For LaYSc2O6 (Cm), we look for the strain along [100] under uniaxial stress at which the volume per atom equals 13.50 Å³ to within 0.01 Å³. Each run uses r2SCAN in VASP 6.6.1. The available runs cover 0, +0.75, +1.5 and +2.25 % and no other settings.

We start at 0 % and obtain 13.32 Å³.

The current result is too low, and stretching a crystal usually gives it more volume. The search accordingly continues with +0.75 % and obtains 13.38 Å³.

A straight line through the last two runs reaches the target at about +2.25 %. The nearest available setting is +2.25 %, which gives 13.50 Å³.

The result is close enough to 13.50 Å³, and no further runs are needed.